Goal: a mean nearest-neighbour distance of 1.506 Å for Si2GeCO8 (P3), within 0.001 Å, by tuning the pressure. Calculations: PET-OMAD-S in UPET 0.3.1. My runs have to be done at one of 0, 5, 10 and 15 GPa.

Starting at 0 GPa, I get 1.525 Å.

So far the result is too high. I know that pressure usually brings the atoms closer together, so the next setting to try was 5 GPa. It gave 1.515 Å.

By a straight line through the last two results, the target lies at about 9.5 GPa. I ran the nearest setting, 10 GPa, and got 1.506 Å.

This is within tolerance, so the search ends after three runs.